We search 13 films with (110) faces that contain tantalum for a work function of 4.955 eV, within 0.050 eV, calculating one candidate at a time with PBE in CP2K 2026.2. We know the mean nearest-neighbour distance of every candidate from earlier calculations. The table shows them.

```
candidate         crystal structure                     film  mean nearest-neighbour distance (Å)
TiTaRu2(110)                 P4/mmm                    8.8 Å                                2.629
Hf7Ta2C9(110)                     –  14 Å, Ta at the surface                                2.238
TaNbMo2(110)                Heusler                    9.0 Å                                2.733
Ta2W5Si5Ge3(110)                  –  12 Å, Ta at the surface                                2.582
TaNbC2(110)                  P4/mmm                    8.9 Å                                2.138
Ta(110)                         bcc                   18.8 Å                                2.827
TaAs(110)                    I4_1md                    7.3 Å                                2.559
Ta2NbC3(110)                      –   9 Å, Nb at the surface                                2.158
TaC(110)                          –   9 Å, Ta at the surface                                2.161
TaAsP(110)                     C2/m                   12.3 Å                                2.554
Ta2VC3(110)                       –    9 Å, V at the surface                                2.106
TaW3(110)                     Fm-3m                    9.0 Å                                2.703
HfTa2C3(110)                      –   9 Å, Hf at the surface                                2.178
```

If we look at earlier results for films with (110) faces that contain tantalum, a larger mean nearest-neighbour distance mostly comes with a larger work function. We choose the next candidate with that in mind. We try Ta2NbC3(110) first and find 3.788 eV. That is too low, so we pick a crystal with a larger mean nearest-neighbour distance: TaW3(110), at 2.703 Å, which gives 4.769 eV. The linear estimate from our last two results points to a mean nearest-neighbour distance of about 2.806 Å. We take Ta(110), nearest at 2.827 Å, and get 4.928 eV. That is the one we want, so we stop the search after three runs.